### Tuning the ionisation energy of InSe (single layer) through the biaxial strain in its plane

We searched for the biaxial strain in its plane that gave InSe (single layer) an ionisation energy of 5.813 eV, within 0.010 eV. The calculations used vdW-DF-C09 in SIESTA. The answer had to come from runs at 0, +1.2, +2.4 and +4.8 %. Those were the only settings allowed.

At 0 %, the first run gave 6.058 eV. The first run sat at the edge of the available settings, and its value came out too high. That left one side to search. +1.2 % came next and gave 5.988 eV.

Fitting a straight line to the last two points gave about +4.2 %. At +4.8 %, the nearest available setting, the value was 5.814 eV. The target was 5.813 eV, and this result fell within the tolerance. The search ended.

The table shows each run in turn, from the first to the last.

```
strain (%)  ionisation energy (eV)
0                            6.058
1.2                          5.988
4.8                          5.814
```